### Adjusting pressure to reach a chosen lattice parameter c in PdO2 (rutile)

Aim of this series: the pressure giving PdO2 (rutile) a lattice parameter c of 3.1826 Å within 0.0010 Å, found from runs with PBE in VASP. Settings available for the runs: 0, 2, 4 and 8 GPa. Nothing in between could be run.

First run at 8 GPa: 3.1653 Å. So far the result was too low. It is known that pressure usually shortens the lattice parameters. On that basis 2 GPa was chosen next. It gave 3.1826 Å. Target reached at 2 GPa with 3.1826 Å, after two runs.